**Search over strain along [100] under uniaxial stress for a wanted mean nearest-neighbour distance in In3SbAsP (Cm)**

At which strain along [100] under uniaxial stress does the mean nearest-neighbour distance of In3SbAsP (Cm) reach 2.6220 Å, within 0.0010 Å? Answered by r2SCAN calculations in VASP. The settings are limited to -1.5, 0, +1.5 and +3 %.

Beginning at +3 %: 2.6366 Å.

The result so far is too high, and stretching a crystal usually moves its atoms apart. +1.5 % is therefore next and gives 2.6292 Å.

A straight line through the last two results points to about 0.0 %. 0 % is the nearest setting and gives 2.6221 Å.

The target of 2.6220 Å is met within tolerance, so the search stops here.